Which of the 9 crystals of space group Fddd reaches a Debye temperature of 92 K, within 20 K? The candidates are calculated in turn with MACE-MPA-0, using MACE.

The table below lists the candidates together with their mean atomic mass, which is already known.

```
candidate  mean atomic mass (u)
SrMn2O4                    37.4
HfSi2                      78.2
K2Pd3Te4                  100.9
Ga2Ru                      80.2
Rb2Pd3Te4                 111.2
LiAuTe                    110.5
NbGe2                      79.4
In2Ru                     110.2
Al2Ru                      51.7
```

In earlier results for crystals of space group Fddd, the mean atomic mass and the Debye temperature mostly move in opposite directions: a higher mean atomic mass goes with a lower Debye temperature. This is used to select the next candidate.

We begin with In2Ru, which gives 245 K. The result exceeds the target. The next candidate therefore has a higher mean atomic mass: Rb2Pd3Te4 (111.2 u), which gives 106 K. Since this is within the tolerance, this crystal is the one that was looked for.